Target volume per atom: a search among crystals of space group Cm

Among 15 crystals of space group Cm, we look for one whose volume per atom lies within 0.6 Å³ of 23.7 Å³. The calculations use GPAW 26.7.0 at the PBEsol level, one candidate at a time.

The candidates, with their known values of mean atomic mass, are as follows.

```
candidate	mean atomic mass (u)
RbKCu2Br3Cl3	60
In4AsP3	78
Ge3SnTe4	106
Si3Ge6Sn2Pb	80
Na2TiZnSe3S	54
Na3Li3ZnGa2	33
AlGa2InS6	47
ZrSnPb2Se6	110
GaIn4Sb2As3	100
ZrHfTa3NbC6	81
CdHg2S3	102
Si3Ge2C	40
Co2WSnO7	48
TiSiN2O	24
AlIn6Sb2As5	95
```

The choice of candidate is guided by earlier results for crystals of space group Cm: in these, the mean atomic mass and volume per atom mostly rise together, so a higher mean atomic mass points to a larger volume per atom.

For the first candidate, GaIn4Sb2As3, the result is 29.3 Å³. Since the value is too high, In4AsP3 is tried next because of its lower mean atomic mass of 78 u. Its result is 25.9 Å³. Drawing a straight line through the two most recent results points to a mean atomic mass near 64 u. We therefore try RbKCu2Br3Cl3 (60 u) and obtain 25.7 Å³. As the value exceeds the target, a crystal with a lower mean atomic mass is chosen next. This is Co2WSnO7, at 48 u, and the result is 13.3 Å³. A linear estimate from the last two results suggests a mean atomic mass of roughly 58 u. The nearest remaining candidate is Na2TiZnSe3S, at 54 u, which yields 23.8 Å³. As this falls within the tolerance, the search ends with this crystal after five runs.